There are 11 crystals that contain aluminium to choose from. We want one with a shear modulus of 69.4 GPa, give or take 2.0 GPa. We calculate one candidate at a time with PBEsol in the unnamed plane-wave code. For each candidate, the volume per atom is already known from earlier calculations. The table shows these values.

```
candidate            volume per atom (Å³)
AlGa2Cd3Bi3Te3 (Cm)                 32.92
AlGa3GeSb2Te (Cm)                   27.56
TiAlWMo (F-43m)                     15.28
HfAlWC (P-6m2)                      14.43
AlGa3In2As6 (P3m1)                  24.53
TiAl10W (P312)                      15.53
AlAuS2 (P6_3/mmc)                   19.06
AlGa2Sb2As (C222_1)                 26.57
AlInP2 (P-4m2)                      22.74
NaLiAl2S4 (C222_1)                  21.68
AlGaAg2S4 (Aem2)                    21.00
```

Among crystals that contain aluminium, a larger volume per atom mostly goes with a lower shear modulus. This is known from earlier results. It guided my choice.

The first candidate is AlGaAg2S4. Its shear modulus comes out as 19.8 GPa. That value is too low. We move to a smaller volume per atom and take HfAlWC, whose volume per atom is 14.43 Å³. The result is 118.9 GPa. A straight line through the last two results puts the target at a volume per atom of about 17.71 Å³. Of the crystals left, AlAuS2 comes closest, at 19.06 Å³. It gives 31.5 GPa. From the last two results, a straight line suggests a volume per atom near 17.05 Å³. We take TiAl10W, whose volume per atom is 15.53 Å³. The result is 70.1 GPa. This is within the tolerance of the target. So this is the crystal we were looking for.